It is asked at which strain along [0001] under uniaxial stress the transverse strain of Co3Ge2Se2 (R-3m) reaches -0.367 %, within 0.070 %. The question is answered by calculations with PET-OMat-S in UPET 0.3.1. The settings open to calculation are restricted to -2.4, -1.2, +1.2 and +2.4 %.

A value of 0.692 % results from the first run, at -2.4 %. Because the current result is too high and a crystal that is stretched in one direction usually shrinks across it, the search proceeds to -1.2 %. The value found there is 0.338 %. A linear estimate from the last two runs places the target at about +1.2 %. The run is therefore made at +1.2 %, the nearest available setting, and yields -0.342 %. Since this falls within the tolerance, the search is complete, three runs having been made.